## A crystal among crystals of two elements with the target maximum zone-centre phonon frequency without LO shift

I went looking among 11 crystals of two elements for one with a maximum zone-centre phonon frequency without LO shift of 417 cm⁻¹ (tolerance 10 cm⁻¹), running GPAW 26.7.0 with PBE on one candidate after another. From earlier calculations, the mean nearest-neighbour distance of each candidate is already known:

```
candidate  structure  mean nearest-neighbour distance (Å)
AgW        CsCl type                               2.7832
MgTe        wurtzite                               2.8159
MgS           P6_3mc                               2.4635
SiGe3          P-3m1                               2.4537
NbW             Cmme                               2.7582
ScTa          P4/mmm                               2.9016
YP         rock salt                               2.8328
Ge5Sn3          P3m1                               2.5829
Cu2S           Pn-3m                               2.1552
MgF2            Pnma                               1.9696
AlAg            Pmmn                               2.7221
```

I chose with one rule in mind: for crystals of two elements, earlier results show the mean nearest-neighbour distance and the maximum zone-centre phonon frequency without LO shift mostly move in opposite directions, so a larger mean nearest-neighbour distance points to a lower maximum zone-centre phonon frequency without LO shift. First up was YP, at 239 cm⁻¹. That was too low. I tried MgS next, with a mean nearest-neighbour distance of 2.4635 Å, which is smaller, and found 389 cm⁻¹. A straight line through the last two results puts the target at a mean nearest-neighbour distance of about 2.3946 Å. Of the crystals left, SiGe3 comes nearest (2.4537 Å), and it gave 383 cm⁻¹. SiGe3 went the wrong way, contrary to what I expected from its mean nearest-neighbour distance. So mean nearest-neighbour distance is only part of the picture, and I continued. As the last result was too low, the search moved to a smaller mean nearest-neighbour distance and took Cu2S (2.1552 Å), giving 419 cm⁻¹. So this is the crystal I was looking for, and I stopped after four runs.